Calculations at the PET-OMat-S level in UPET are used here to find, one by one, which of 13 crystals of space group C2/m that contain sulfur has a maximum zone-centre phonon frequency without LO shift of 317.04 cm⁻¹, within 7.00 cm⁻¹.

From earlier calculations, mean nearest-neighbour distance is already known for each candidate:

| candidate | mean nearest-neighbour distance (Å) |
|---|---|
| Ag2GePbS4 | 2.6694 |
| Mg3Zn2Cd3S8 | 2.6125 |
| Pb2SeS | 3.0354 |
| RbKDy2S4 | 2.8912 |
| Pt2WSnS8 | 2.4316 |
| Na2GePbS4 | 2.6209 |
| Pb7Te2S5 | 3.0141 |
| Ag2SnPbS4 | 2.7157 |
| NaFeS2O8 | 1.5991 |
| Co2NiS4 | 2.2449 |
| Ca4NbSbS8 | 2.5792 |
| RbKLu2S4 | 2.8439 |
| Sr3Nb2S7 | 2.5978 |

For crystals of space group C2/m that contain sulfur, earlier results indicate that maximum zone-centre phonon frequency without LO shift mostly falls where mean nearest-neighbour distance is larger. The search uses this to pick candidates.

Starting with NaFeS2O8, the calculation gives 1218.10 cm⁻¹. Too high. Next is RbKDy2S4, whose mean nearest-neighbour distance of 2.8912 Å is larger, with a result of 266.68 cm⁻¹. From the last two results, a straight line points to a mean nearest-neighbour distance of about 2.8228 Å. Closest to that is RbKLu2S4, with 2.8439 Å, which gives 273.30 cm⁻¹. Since the result is too low, Ag2SnPbS4 is chosen next for its smaller mean nearest-neighbour distance of 2.7157 Å, and it gives 243.33 cm⁻¹. That is further from the target than before, so the mean nearest-neighbour distance of Ag2SnPbS4 did not predict it well. The search continues. Since the result is too low, Mg3Zn2Cd3S8 is chosen next for its smaller mean nearest-neighbour distance of 2.6125 Å, and it gives 315.02 cm⁻¹. With this result the crystal that was looked for has been found.